At which biaxial strain in the (001) plane does Al4CoNi3 (Im-3m) reach a volume per atom of 11.836 Å³, within 0.005 Å³? This is determined by calculations with MEAM in LAMMPS 22 Jul 2025. The permitted settings are -1, -0.5, 0, +0.5 and +1 %. No other values can be requested.

At 0 %, the first calculation yields 11.890 Å³. Too high. To find the direction, the next run is made at +1 %, giving 11.838 Å³. With 11.838 Å³ at +1 %, the target of 11.836 Å³ is met after two runs.